### Target mean nearest-neighbour distance within crystals that contain iron

Among 14 crystals that contain iron, one with a mean nearest-neighbour distance of 2.2937 Å is sought. The tolerance is 0.0300 Å. Calculations run one by one with VASP and PBE. The candidates and their known mean atomic masses are listed below.

\begin{tabular}{lr}
\hline
candidate & mean atomic mass (u) \\
\hline
TiFeH2 (Cmmm) & 26.43 \\
Zr2FeB2 (P4/mbm) & 51.98 \\
MnFeNiPt (P4mm) & 91.14 \\
Fe6Co (C2/m) & 56.29 \\
TaFeO4 (Cmcm) & 50.13 \\
Fe4AsP (P4mm) & 54.88 \\
Mn2FeNi (P4/mmm) & 56.10 \\
VFe2Sn (Ama2) & 70.34 \\
FeCoB (Cm) & 41.86 \\
Fe2CoNi2 (Cm) & 57.60 \\
FeRuSi4 (P4/mmm) & 44.88 \\
MnFeNiPdPt4 (Amm2) & 132.03 \\
FeReB8 (C2/m) & 32.85 \\
FeSbAsS (P4/nmm) & 71.15 \\
\hline
\end{tabular}

The choice of candidate follows a rule for crystals that contain iron. In earlier results, a higher mean atomic mass mostly came with a larger mean nearest-neighbour distance.

The first candidate is TaFeO4. Its mean nearest-neighbour distance comes out as 1.8791 Å. A result that is too low calls for a higher mean atomic mass. The candidate MnFeNiPt has 91.14 u. It yields 2.5597 Å. The linear estimate from the last two results is a mean atomic mass of roughly 75.11 u. FeSbAsS, with 71.15 u, is the closest of those left, and its result is 2.5476 Å. The target is lower. Hence Zr2FeB2 is tried, whose mean atomic mass is lower at 51.98 u. Its value is 2.2225 Å. If the last two results are joined by a straight line, the target corresponds to a mean atomic mass of roughly 56.18 u. Among those not yet calculated, Mn2FeNi (56.10 u) is nearest, and the result is 2.4743 Å. This is above the target. The next candidate should have a lower mean atomic mass. The choice is Fe4AsP (54.88 u), which gives 2.2802 Å. The crystal matches the target within the tolerance. No further candidates are needed.